Screening crystals that contain mercury for a given maximum zone-centre phonon frequency without LO shift

The aim is to find, among 9 crystals that contain mercury, a crystal with a maximum zone-centre phonon frequency without LO shift of 1409.6 cm⁻¹, to within 10.0 cm⁻¹. Each candidate is calculated in turn with PBEsol in VASP. Each candidate's mean atomic mass is known in advance. The table gives it.

| candidate | structure | mean atomic mass (u) |
|---|---|---|
| LiHgP | half-Heusler | 79.50 |
| Tl2HgSiTe4 | I-42m | 143.48 |
| NaScCdHg | P4mm | 95.24 |
| Mg3HgTe2S2 | P3m1 | 74.10 |
| AlHg3 | I4/mmm | 157.19 |
| CdHgS2 | P4/mmm | 94.28 |
| GaHgSbS | R3m | 106.03 |
| Mg2HgO3 | I4/mmm | 49.53 |
| LiHgC12 | P6/mmm | 25.12 |

Earlier results for crystals that contain mercury show that those with a higher mean atomic mass mostly have a lower maximum zone-centre phonon frequency without LO shift. I use this to guide the choice.

The first candidate is NaScCdHg, and its maximum zone-centre phonon frequency without LO shift comes out as 176.7 cm⁻¹. That is too low, so I turn to a crystal with a lower mean atomic mass: LiHgC12, at 25.12 u. It gives 1411.5 cm⁻¹. That puts it within the tolerance of the target, so this is the crystal sought, found after two runs.